For MgZnO2 (P3m1), the pressure is varied until the minimum direct gap reaches 2.40 eV within 0.01 eV, with each run calculated by r2SCAN in the unnamed plane-wave code. The choice is limited to 0, 5, 10 and 15 GPa, because runs were possible only at these settings.

A first run at 0 GPa results in 2.31 eV. With the first run at the limit of the range and its value too low, only the settings on the far side were left to try. 5 GPa came next and gave 2.40 eV. This meets the target within the tolerance, which ended the search.